### Finding a target Young's modulus among crystals that contain yttrium

Which of 15 crystals that contain yttrium has a Young's modulus of 352.93 GPa, within 10.00 GPa? The Young's modulus is calculated for one candidate at a time, with PET-MAD-S 1.6+D3(BJ) in UPET.

Each candidate has a known volume per atom. These values come from earlier calculations and are listed below.

| candidate | structure | volume per atom (Å³) |
|---|---|---|
| Y3AlGa3InN8 | Pm | 14.057 |
| YSc2InN4 | Cmme | 12.390 |
| YSc2Al2N5 | R-3m | 10.569 |
| YSc5N6 | P2/m | 11.685 |
| NaYF4 | R-3m | 13.606 |
| YScAlN3 | P3m1 | 11.226 |
| YAlGa3In3N8 | Pm | 13.443 |
| Y2Sc2InN5 | C2/m | 12.828 |
| YSc2N3 | P-3m1 | 12.233 |
| YScInN3 | Imm2 | 12.750 |
| YSc2InN4 | Cccm | 12.410 |
| Y2ScInN4 | I-4m2 | 13.254 |
| YSc3Al4N8 | R-3m | 10.056 |
| KYS2 | R-3m | 25.418 |
| YScN2 | P4/nmm | 12.968 |

Earlier results for crystals that contain yttrium show a trend. Those with a larger volume per atom mostly have a lower Young's modulus. This guides the choice.

For Y3AlGa3InN8, the first candidate, the calculation gives 125.94 GPa. Too low. We move to a smaller volume per atom and pick YSc3Al4N8 (10.056 Å³). The result is 387.98 GPa. Linear estimate: volume per atom near 10.591 Å³. Of the remaining crystals, YSc2Al2N5 is closest (10.569 Å³). The calculation gives 356.90 GPa. The result matches 352.93 GPa within the tolerance. The search among the crystals stops here.